## Step by step: choosing the biaxial strain in the (0001) plane for a wanted minimum direct gap in GaP (R-3m)

In this example, the question is at which biaxial strain in the (0001) plane the minimum direct gap of GaP (R-3m) reaches 1.11 eV, within 0.02 eV. To answer it, we run calculations with PBE in GPAW. In this tutorial, the only settings we can run are 0, +1.2, +2.4 and +3.6 %.

As a first run, we take +2.4 %. This gives 0.80 eV. The value is too low. To learn which way to move, we need a second point, so we run at 0 % and get 1.10 eV. Since this lies within the tolerance, no further runs are needed.